Matching a wanted net spin moment per atom among crystals that contain thallium

Which of 11 crystals that contain thallium has a net spin moment per atom of 0.288 μB, give or take 0.060 μB? To answer this, we calculate the net spin moment per atom of one candidate after another, using PBE in VASP 6.6.1.

Earlier calculations already give the mean nearest-neighbour distance for each candidate, as listed in the following table.

| candidate | structure | mean nearest-neighbour distance (Å) |
|---|---|---|
| TlFe3S3 | P6_3/m | 2.427 |
| MnTlF3 | cubic perovskite | 2.329 |
| Nd2Zn3Tl3 | Pmmm | 3.214 |
| Cs2MnTlF6 | Fm-3m | 2.312 |
| GdTl3 | Cu3Au type | 3.399 |
| GdTlHg | P6_3/mmc | 3.091 |
| Ba2Tl2CuO6 | I4/mmm | 2.144 |
| MnTl2CoBr6 | P-3m1 | 2.784 |
| NaEuTl2 | P4/mmm | 3.333 |
| MnTl2CoCl6 | P-3m1 | 2.645 |
| CrTl2Ni3Se4 | P-4m2 | 2.580 |

We can guide the search with a trend seen in earlier results for crystals that contain thallium: where the mean nearest-neighbour distance is larger, the net spin moment per atom is mostly larger as well.

The first candidate is NaEuTl2, and the calculation gives 1.776 μB.

Because the value is above the target, we look for a smaller mean nearest-neighbour distance and take MnTlF3 (2.329 Å). Its result is 1.000 μB.

Since we are above the target, the next candidate should have a smaller mean nearest-neighbour distance. We choose Ba2Tl2CuO6, whose mean nearest-neighbour distance is 2.144 Å, and get 0.020 μB.

A straight line through the last two results puts the target at a mean nearest-neighbour distance of about 2.195 Å. Of the candidates left, Cs2MnTlF6 is closest, at 2.312 Å. It gives 0.400 μB.

No untried candidate has a mean nearest-neighbour distance between 2.144 Å and 2.312 Å, which is the range that the results so far and the guiding rule point to for the crystal we are after. The search for a crystal meeting the target of 0.288 μB therefore finishes after four runs without a match, and the best result remains that of Cs2MnTlF6, at 0.400 μB.